A sequence of runs with PBE in VASP 6.6.1 is carried out to identify the biaxial strain in the (001) plane at which the volume per atom of Hf2Ni3Si4 (Cmce) equals 13.56 Å³ within 0.03 Å³. The settings considered here are restricted to 0, +1, +2 and +3 %.

A first calculation at +1 % gives 13.75 Å³.

It is known that stretching a crystal usually gives it more volume. With the current value too high, the calculation was therefore repeated at 0 %, which yielded 13.57 Å³. The result is therefore sufficiently close to the target of 13.56 Å³, and no further runs were needed.